For MoTeS (single layer), the aim is a lattice parameter a of 3.35 Å, within 0.01 Å. The share of S replaced by Se is varied, and each setting is calculated with LDA in CP2K. No settings other than 0, 25, 50, 75 and 100 % can be run.

At 100 %, the first calculation gives 3.38 Å.

The opening run, at an outermost setting, returned a value above the target. All remaining candidates lie on one side of it. The search continues with 50 %, which gives 3.35 Å. This lies within the tolerance of the target, and the search ends.